# A crystal with the target elastic constant C11 among crystals of space group I-4 that contain arsenic

The question is which of 13 crystals of space group I-4 that contain arsenic reaches an elastic constant C11 of 77.58 GPa within 1.00 GPa. Each candidate gets its own PET-MAD-S 1.6 calculation in UPET. I list the volume per atom of each candidate here, as known from earlier calculations.

```json
[
  {"candidate": "ZnCdPb2As4", "volume per atom (Å³)": 28.213},
  {"candidate": "GaIn4As5", "volume per atom (Å³)": 27.206},
  {"candidate": "Al4GaAs5", "volume per atom (Å³)": 22.908},
  {"candidate": "Mg2GeSnAs4", "volume per atom (Å³)": 26.277},
  {"candidate": "SiSnPb2As4", "volume per atom (Å³)": 27.994},
  {"candidate": "ZnCdSnPbAs4", "volume per atom (Å³)": 27.483},
  {"candidate": "NbZn2BAs4", "volume per atom (Å³)": 20.704},
  {"candidate": "BeCuSn2As4", "volume per atom (Å³)": 23.029},
  {"candidate": "BeHgSn2As4", "volume per atom (Å³)": 25.202},
  {"candidate": "BeSn2PbAs4", "volume per atom (Å³)": 27.484},
  {"candidate": "ZnCdSi2As4", "volume per atom (Å³)": 22.727},
  {"candidate": "TaZn2BAs4", "volume per atom (Å³)": 20.659},
  {"candidate": "ZnCdSn2As4", "volume per atom (Å³)": 26.802}
]
```

For crystals of space group I-4 that contain arsenic, earlier results suggest that the elastic constant C11 is mostly lower when the volume per atom is larger. I pick the next candidate with this in mind. Starting with ZnCdSnPbAs4, I obtain an elastic constant C11 of 74.68 GPa. The value falls short, so the next candidate is ZnCdSn2As4, with the smaller volume per atom of 26.802 Å³. I get 78.07 GPa. That matches the target of 77.58 GPa, so the search ends here after two runs.